To find out which pressure brought the volume per atom of GaCuO2 (I4mm) to 11.7 Å³ (within 0.1 Å³), I did a series of calculations in the unnamed code with r2SCAN+D3(BJ). The set of settings open to calculation was 0, 4, 8, 12 and 16 GPa, and nothing else.

The first run, at 0 GPa, gave 12.6 Å³.

Since pressure lowers the volume per atom and the current value was too high, the next run went to 8 GPa. That run gave 11.4 Å³.

The results at 0 GPa and 8 GPa bracketed the target, so I ran 4 GPa next, between them, and got 12.1 Å³.

No setting hit the target. The results for 4 GPa and 8 GPa, which are neighbours among the available settings, bracketed 11.7 Å³, but neither was within the tolerance. The closest was 8 GPa at 11.4 Å³, and a straight line between the two results reaches the target at about 6.3 GPa.